The task is to find the biaxial strain in the (0001) plane that brings the volume per atom of SrTiO3 (P6_3/mmc) to 12.64 Å³, within 0.03 Å³. Each run uses r2SCAN+D3(BJ) in the unnamed plane-wave code. Runs are possible at 0, +1.2, +2.4 and +3.6 % only.

The search begins at 0 %, which yields 12.21 Å³. So far the result is too low, and stretching a crystal usually gives it more volume. The next run therefore uses +2.4 % and yields 12.63 Å³. With this result inside the tolerance, the search concludes after two runs.